# Strain along [110] under uniaxial stress and the uniaxial stress of SrCu2O2 (I4_1/amd): locating a target value

Find the strain along [110] under uniaxial stress for which the uniaxial stress of SrCu2O2 (I4_1/amd) equals -1.0 GPa, within 0.1 GPa. The calculations use r2SCAN and run in the unnamed plane-wave code. The allowed settings are -1.6, -0.8, +0.8 and +1.6 %. We cannot run a calculation at any other setting.

The first setting is -0.8 %. The value there is -0.5 GPa.
The value so far is too high. We know that more stretching needs more tensile stress. So the next setting is -1.6 %, on the side this points to. It gives -1.0 GPa.
The target of -1.0 GPa is reached within the tolerance. The search ends after two runs.